Using HSE06 in VASP, we calculate the minimum direct gap of 9 crystals that contain niobium one by one until a value of 4.0 eV, within 0.1 eV, turns up. The crystal structures had been relaxed with LDA before these calculations. The mean atomic masses of all candidates are available beforehand and listed here:

```
candidate     structure  mean atomic mass (u)
ScNbPb2O6          Pmm2                 64.83
TaNbN2             Imm2                 75.47
NbAlPb2O6          Pmm2                 63.03
Ta3NbO10             Pm                 56.84
K2TaNbO6            R3m                 44.80
Hf2NbIrO8          Cmm2                 64.17
K2Li8TaNbO10         P1                 25.80
NbAlO4             Cmmm                 30.65
Nb2O5              Pmmn                 37.97
```

Among crystals that contain niobium, a higher mean atomic mass has mostly gone with a smaller minimum direct gap in earlier results, and this guides which candidate we try.

We start with K2TaNbO6. Its minimum direct gap comes out as 3.6 eV. Because the result is too low, Nb2O5 is calculated next. Its mean atomic mass of 37.97 u is lower, and it yields 4.0 eV. The search is complete: Nb2O5 gives 4.0 eV, found in two runs.